A search among crystals that contain titanium for a chosen shear modulus

The task is to identify, from 13 crystals that contain titanium, a crystal whose shear modulus equals 151.6 GPa within 5.0 GPa. I proceed candidate by candidate, calculating the shear modulus with PET-OMat-S in UPET 0.3.1. The following table summarises the formation energy of each candidate, taken from calculations carried out earlier.

| candidate | formation energy (eV/atom) |
|---|---|
| HfTiSbP (P6_3mc) | −0.9384 |
| Ti2NbMoC4 (R3m) | −0.5764 |
| Ti3Co3SiGe2 (P-62m) | −0.6736 |
| Ti2V3Mo3 (Pmm2) | −0.0503 |
| TiIn6W (C2/m) | 0.2572 |
| Zr2HfTi4TaSi8 (Cm) | −0.7675 |
| Ti2Al3PtRu4 (R3m) | −0.8510 |
| TiIrSi2 (Pmc2_1) | −0.5115 |
| Hf4TiB5 (Immm) | −0.3858 |
| Ti2VN3 (I4/mmm) | −1.5306 |
| Hf3Ti5N4 (Amm2) | −1.3212 |
| Hf2TiNiSi8 (Pm) | −0.3832 |
| Sc2TiRu3 (P-3m1) | −0.5873 |

Earlier results for crystals that contain titanium show that those with a higher formation energy mostly have a lower shear modulus. I use this to guide the choice of the next candidate.

For HfTiSbP, the first candidate, I obtain 68.1 GPa.

This is too low, so I turned to a crystal with a lower formation energy: Ti2VN3, whose formation energy is −1.5306 eV/atom. It gives 152.1 GPa.

With this, I have found the crystal sought. The search took two runs.